**Using the biaxial strain in the (11-20) plane to bring the in-plane stress of HfMoN2 (P-3m1) to a wanted value**

The task in this exercise is to find the biaxial strain in the (11-20) plane that brings the in-plane stress of HfMoN2 (P-3m1) to 11.16 GPa, to within 1.00 GPa, using PET-MAD-S 1.6 as implemented in UPET. Calculations are available only at the following settings: -2, -1, +1 and +2 %.

To start, we try -1 %, which gives -5.57 GPa.

Recall that more stretching needs more tensile stress. The value so far being too low, the next run takes +2 %, and the result is 10.67 GPa.

With this result inside the tolerance, the search ends after two runs.